Here the biaxial strain in the (001) plane is varied until the mean nearest-neighbour distance of TiNbMoN3 (Amm2) lies within 0.0010 Å of 2.1514 Å. Every run uses PBEsol and the program Quantum ESPRESSO. The settings at which a run can be made are -1.6, -0.8, 0, +0.8 and +1.6 %, and none besides.

The first run, at 0 %, gives 2.1536 Å.

Our value is too high at this stage. Since stretching a crystal usually moves its atoms apart, the next setting to try is -0.8 %, and it gives 2.1478 Å. Between -0.8 % and 0 % there are no further settings, and although their results straddle 2.1514 Å, neither is close enough. We report 0 % as the closest, at 2.1536 Å. Drawing a straight line between the two results, the target would be met at about -0.30 %.